I tried to identify which of 14 crystals that contain selenium has an effective electron mass matching 0.491 mₑ within 0.020 mₑ. For this I ran LDA calculations in SIESTA 5.4.2, one candidate at a time. The following table shows the minimum direct gap of the candidates, as known from earlier calculations.

| candidate | structure | minimum direct gap (eV) |
|---|---|---|
| ScGeSe2I | I-4m2 | 0.85 |
| ZrPbSeO2 | P4/mmm | 1.07 |
| Zn7SeS6 | Imm2 | 2.04 |
| Ga3InSe3S | P3m1 | 0.63 |
| Sn2Pb2Se3S | Pm | 0.69 |
| WMoSe2S2 | P3m1 | 1.53 |
| Zn5HgSe6 | Pm | 0.66 |
| Cd5TeSe2S2 | Imm2 | 0.34 |
| ScAlGa2Se6 | R3 | 0.86 |
| Zn4Te2SeS | P3m1 | 0.48 |
| Na2Li2SeS | R3m | 2.75 |
| NaIn2CuTe2Se2 | C2 | 0.35 |
| CaSeO4 | P6_222 | 2.94 |
| Zn4CdSe2S3 | R3m | 1.39 |

Earlier results for crystals that contain selenium show that those with a larger minimum direct gap mostly have a larger effective electron mass. I used this to guide my choice.

I began the search with ScAlGa2Se6 and obtained 0.333 mₑ. To bring the result up, I went to WMoSe2S2, which has a larger minimum direct gap (1.53 eV). Its result was 0.501 mₑ. That meets the target of 0.491 mₑ within the tolerance, so this is the crystal I wanted, found after two runs.